For MgAl2O4 (spinel), the pressure that brings the band gap to 5.45 eV within 0.01 eV was sought through calculations with WC in SIESTA. Relaxation of the crystal structures had been carried out with PBEsol before these calculations. No settings other than 0, 1.5, 3 and 4.5 GPa can be used in the calculations.

Initially, a value of 5.23 eV was obtained at 0 GPa. With the first run placed at the end of the range and its value found to be too low, the settings on one side were excluded. The calculation at 3 GPa followed and gave 5.38 eV. By a linear estimate, the target is reached at about 4.4 GPa. The run at the nearest setting, 4.5 GPa, yielded 5.45 eV. With this, the target was reached to within the tolerance after three runs in total.